The task is to determine the share of Zr replaced by Pd that brings the lattice parameter a of ZrCu (CsCl type) to 3.23 Å ± 0.01 Å, by calculations with PBEsol in VASP. Calculations are available only at 0, 25, 75 and 100 %.

The search begins at 25 %, which gives 3.16 Å. The result lies below the target. To learn which way to move, a second run is made at 75 %. It gives 3.02 Å. A straight line through the last two runs reaches the target at about 0 %. The nearest available setting is 0 %, which gives 3.23 Å. The target was 3.23 Å. This result is within the tolerance, so no further run is needed.